At which biaxial strain in the (001) plane does the density of Zn2Si (antifluorite) reach 5.318 g/cm³, within 0.006 g/cm³? Calculations with OFR2 in VASP are used to answer this question. Within this study, a crystal can be computed at -2, -1, 0, +1 and +2 % only.

The search begins at 0 %, where the result is 5.372 g/cm³. It is well established that stretching a crystal usually lowers its density. As the current result was too high, the setting +2 % was the sensible next choice, and it returned 5.317 g/cm³. This meets the target within the tolerance, and two runs were needed in all.